At which biaxial strain in the (110) plane does the in-plane stress of NaLiMn4S8 (F-43m) reach -0.45 GPa, within 0.09 GPa? Calculations with PBEsol in VASP answer this. Runs are available only at -1, -0.5, +0.5 and +1 %.

A first calculation at +1 % yields 0.89 GPa. With the value too high and given that more stretching needs more tensile stress, the search continues at +0.5 %: 0.44 GPa. From a straight line through the last two runs, the estimate is -0.49 %. The run at -0.5 %, nearest to it, gives -0.42 GPa. That matches -0.45 GPa within tolerance, so the search stops here, after three runs.

The runs described above, in sequence:

```
strain (%),in-plane stress (GPa)
1,0.89
0.5,0.44
-0.5,-0.42
```